At which strain along [100] under uniaxial stress does the transverse strain of TiTaCo6 (P4/mmm) come to 0.33 %, within 0.07 %? This was determined from PBEsol calculations in VASP. Apart from -2, -1, +1 and +2 %, no settings are accessible to the runs.

The first run, at +2 %, gives -0.67 %. The value so far is too low. Since a crystal that is stretched in one direction usually shrinks across it, the next run uses +1 %, which gives -0.34 %. The linear estimate based on the last two points is about -1.0 %. Since -1 % is the nearest setting that can be used, it was run next and yields 0.35 %. With this, the tolerance is satisfied and the search was stopped.

Each of the runs discussed above is collected in the table that follows, ordered as they were run.

| strain (%) | transverse strain (%) |
|---|---|
| 2 | -0.67 |
| 1 | -0.34 |
| -1 | 0.35 |